### Search over share of Al replaced by Mo for a chosen lattice parameter a of AlRh (CsCl type)

The question was at which share of Al replaced by Mo the lattice parameter a of AlRh (CsCl type) would be 3.003 Å, with a tolerance of 0.002 Å. It was answered by runs with SevenNet-0 in SevenNet 0.13.0. The runs were restricted to the following settings: 0, 6.25, 12.5 and 25 %.

The search began at 6.25 %, where the calculation gave 3.014 Å. The result was too high, and by itself it could not show the direction to take. A run at 12.5 % followed and gave 3.026 Å. A straight line through the last two runs reached the target at about 0.5 %. The nearest available setting, 0 %, gave 3.004 Å. This was within the tolerance, and the search ended.